The volume per atom of Ti (hcp) depends on the strain along [1-100] under uniaxial stress. Runs with PET-MAD-S 1.6 in UPET 0.3.1 are used to find where it comes to 17.41 Å³, within 0.01 Å³. Runs can only be done at -1.5, -1, -0.5 and 0 %. Nothing in between is available.

The first run, at 0 %, gives 17.44 Å³.

The value so far is too high. Since stretching a crystal usually gives it more volume, the next run moves to -0.5 %, which gives 17.41 Å³.

This lies within the tolerance, and the search ends.